We search 11 crystals that contain oxygen for a band gap of 4.2 eV within 0.2 eV, running r2SCAN in the unnamed code on one candidate after another.

Earlier calculations supply the mean nearest-neighbour distance for every candidate. The table collects these values.

```
candidate   structure  mean nearest-neighbour distance (Å)
TaNbH2O6           R3                                 1.55
GaHO2            Pnma                                 1.40
Sc2CuO4        I4/mmm                                 2.00
TiO2             Pbcn                                 1.87
KIO3             P6_3                                 1.97
AmRbO2F2         R-3m                                 2.22
SnO2           rutile                                 2.06
Ca2Hf2S3O3       Fmm2                                 2.25
Hf3NbO8          Cmmm                                 2.17
Y2ScAlO6         C2/m                                 1.98
Ti2AlAuO6      P4/mmm                                 2.02
```

For crystals that contain oxygen, earlier results link a larger mean nearest-neighbour distance to a smaller band gap in most cases, and the search follows this trend.

1. The first calculation, for Ti2AlAuO6, returns a band gap of 0.0 eV.
2. Too low. The next choice is GaHO2, with a smaller mean nearest-neighbour distance of 1.40 Å, and it returns 4.3 eV.

This crystal fits the target of 4.2 eV, and the search stops here.